# Finding the pressure that gives TaSiSnC (Pmm2) a set volume per atom

We want the pressure at which the volume per atom of TaSiSnC (Pmm2) reaches 16.294 Å³, within 0.060 Å³. r2SCAN calculations in GPAW answer this. We restrict the search to the settings we can compute, which are 0, 2.5, 5, 7.5 and 10 GPa.

The first run, at 0 GPa, gives 16.897 Å³. Our current result is too high. Because pressure lowers the volume per atom, we choose 5 GPa next. That run gives 16.288 Å³. This is close enough. We end the search here. An interpolation gives about 4.95 GPa for exactly 16.294 Å³.